At which biaxial strain in the (001) plane does the density of Ni7IrSi6Ge2 (Pm) reach 7.359 g/cm³, within 0.009 g/cm³? Calculations with MACE-MPA-0 in MACE answer this. For this question the available settings are 0, +1, +2 and +3 %. No other values can be computed.

At 0 %, the first run yields 7.429 g/cm³. It is known that stretching a crystal usually lowers its density. As the value obtained so far is too high, the search moves to +2 %, and the result there is 7.303 g/cm³. A linear estimate from the last two results places the target near +1.1 %, so the next run is at +1 %, the closest setting. It gives 7.365 g/cm³. The target, 7.359 g/cm³, is reached within the tolerance, so the search ends.